To find the share of Ru replaced by Al at which the lattice parameter a of RuSi (P2_13) comes to 4.6980 Å, give or take 0.0007 Å, I did a series of PBEsol runs in GPAW. Runs are possible at 0, 6.25, 12.5 and 25 % and at no other settings.

I began with 0 % and got 4.6956 Å. Since the starting setting was already an extreme one and the result was too low, I could only move in one direction. The next run, with 6.25 %, gives 4.6982 Å. The target of 4.6980 Å is met within the tolerance, and the search stops.